**Matching a chosen maximum zone-centre phonon frequency without LO shift within crystals with the Heusler structure**

The search covers 14 crystals with the Heusler structure, looking for a maximum zone-centre phonon frequency without LO shift of 148 cm⁻¹ give or take 7 cm⁻¹. Each candidate is calculated in turn, with SevenNet-l3i5 in SevenNet 0.13.0.

The volume per atom of every candidate is already known from earlier calculations. The values are these.

<table>
<tr><th>candidate</th><th>volume per atom (Å³)</th></tr>
<tr><td>FeRu2Bi</td><td>16.00</td></tr>
<tr><td>Cu2PdSn</td><td>15.10</td></tr>
<tr><td>Co2ReGe</td><td>12.57</td></tr>
<tr><td>LiGa2Ni</td><td>12.96</td></tr>
<tr><td>AuPt2Sn</td><td>17.74</td></tr>
<tr><td>MnNi2Si</td><td>11.47</td></tr>
<tr><td>MnCo2Si</td><td>11.17</td></tr>
<tr><td>Zn2FeSi</td><td>14.16</td></tr>
<tr><td>GaFe2Ru</td><td>13.11</td></tr>
<tr><td>Ni2PdSn</td><td>14.17</td></tr>
<tr><td>LiAg2Bi</td><td>20.85</td></tr>
<tr><td>AlNiRu2</td><td>12.98</td></tr>
<tr><td>CoCu2Ru</td><td>12.56</td></tr>
<tr><td>NiCu2Pb</td><td>14.97</td></tr>
</table>

Earlier results for crystals with the Heusler structure show that those with a larger volume per atom mostly have a lower maximum zone-centre phonon frequency without LO shift. This guides the choice here, though the rule is drawn from crystals with the Heusler structure only.

The search starts with MnCo2Si, whose maximum zone-centre phonon frequency without LO shift comes out at 303 cm⁻¹.

That is too high, so next comes a crystal with a larger volume per atom: AuPt2Sn, at 17.74 Å³. It gives 124 cm⁻¹.

A straight line through the two latest results meets the target at a volume per atom of about 16.86 Å³. FeRu2Bi (16.00 Å³) is the nearest still untried, and it gives 148 cm⁻¹.

This crystal is the one sought. The search is complete after three runs.